Using r2SCAN in VASP, we calculate the minimum direct gap of 11 crystals of space group I-42m one by one until one reaches 0.581 eV within 0.100 eV. Previous calculations supply the formation energy for each candidate, listed here.

| candidate | formation energy (eV/atom) |
|---|---|
| CdAg2SiS4 | -0.565 |
| Ca2GaCuTe4 | -0.886 |
| Ga2CdSiAs4 | -0.320 |
| Li2HgSiSe4 | -0.847 |
| CdCu2SiTe4 | -0.236 |
| BeAg2GeS4 | -0.490 |
| Al3InSb4 | -0.252 |
| ZnCu2SiTe4 | -0.234 |
| MgGa2SiN4 | -1.021 |
| BaZrAl2O6 | -3.234 |
| NaCu2SbS4 | -0.502 |

Among crystals of space group I-42m, a higher formation energy mostly goes with a smaller minimum direct gap, according to earlier results. The search uses this to pick the next candidate.

1. For Ca2GaCuTe4, the first candidate, we obtain a minimum direct gap of 1.177 eV.
2. Since the value lies above the target, we choose a higher formation energy and calculate Ga2CdSiAs4 (-0.320 eV/atom), which gives 0.779 eV.
3. The result exceeds the target. We therefore pick ZnCu2SiTe4, whose formation energy is higher at -0.234 eV/atom, and obtain 0.578 eV.

That matches the target of 0.581 eV, and the search stops after three runs.